Using PBEsol as run in VASP, calculations are performed for WMo (Cmmm) at several values of the biaxial strain in the (100) plane until its in-plane stress lies within 1.0 GPa of 5.6 GPa. The calculations are possible at the settings -2, -1, +1 and +2 % and at no others.

As a starting point, a run at −1 % yields −5.9 GPa. More stretching needs more tensile stress, as is known from physics. With the current value too low, this fixes the side on which the next setting lies, and +2 % was therefore run. Its result was 11.0 GPa.

A straight line through the last two results reaches the target at about +1.0 %. The nearest available setting is +1 %, which gives 5.7 GPa. This is within the tolerance, and the search ends here after three runs.